# Density of states near the Fermi level of TiCrCN (Cm) as a function of biaxial strain in the (001) plane

At which biaxial strain in the (001) plane does the density of states near the Fermi level of TiCrCN (Cm) reach 0.368 states/eV per atom, within 0.004 states/eV per atom? We answer this with PBEsol calculations in Quantum ESPRESSO 7.5. Calculations are available only at -2.4, -1.2, 0, +1.2 and +2.4 %.

The first run, at -1.2 %, gives 0.424 states/eV per atom.

Since the result is too high and a single run fixes no direction, -2.4 % is tried next and gives 0.450 states/eV per atom.

A linear estimate from the last two runs points to about +1.4 %. We run the nearest setting, +1.2 %, and obtain 0.381 states/eV per atom.

The linear estimate is about +1.9 %. Its nearest available setting, +2.4 %, returns 0.366 states/eV per atom.

This is within tolerance of the target, and no further runs are needed.